**Searching selenium vacancies for a wanted defect formation energy**

Out of 12 selenium vacancies, which one has a defect formation energy of 3.0 eV (within 0.1 eV)? To find out, we calculated the defect formation energy for the candidates one after the other, using r2SCAN+D3(BJ) in VASP.

From earlier calculations we already know the maximum shift of a host atom for every candidate. These values are shown here:

```
candidate    crystal structure                                       defect  max. shift of a host atom (Å)
ZrHf3Se3S5                  Pm   Se vacancy (site 3 of 3), cell of 35 atoms                          0.371
GeSnSe4                  P-3m1  Se vacancy (next to 3 Ge), cell of 23 atoms                          0.141
Mo2Se3S                  P-6m2   Se vacancy (site 1 of 3), cell of 35 atoms                          0.047
WMoSe3S                   P3m1   Se vacancy (site 2 of 3), cell of 23 atoms                          0.095
WMo3Se8                  P-6m2   Se vacancy (site 3 of 4), cell of 35 atoms                          0.062
W2Mo2Se7S                 P3m1   Se vacancy (site 4 of 7), cell of 35 atoms                          0.096
NbMoSe4                  P-6m2  Se vacancy (next to 3 Mo), cell of 23 atoms                          0.062
WMoSe2S2                    Cm   Se vacancy (site 2 of 4), cell of 23 atoms                          0.070
HfSnSe3S                  P3m1   Se vacancy (site 2 of 3), cell of 23 atoms                          0.606
TiMoSe2S2                P-6m2                 Se vacancy, cell of 23 atoms                          0.044
Hf2TeSe2S                 P3m1   Se vacancy (site 1 of 2), cell of 23 atoms                          0.031
Bi3Sb3Se4S2               P3m1   Se vacancy (site 1 of 4), cell of 35 atoms                          0.414
```

Among selenium vacancies, earlier results show that a lower defect formation energy is mostly found where the maximum shift of a host atom is larger. This guided our choice.

The first candidate is the Se vacancy in GeSnSe4, and its defect formation energy comes out as 1.0 eV. This is lower than we want, so we went to the Se vacancy in Hf2TeSe2S, whose maximum shift of a host atom of 0.031 Å is smaller. We get 4.3 eV. A straight line through the last two results puts the target at a maximum shift of a host atom of about 0.074 Å. Of the candidates left, the Se vacancy in WMoSe2S2 comes nearest (0.070 Å), and it gives 3.1 eV. This matches 3.0 eV within the tolerance, so the search is over.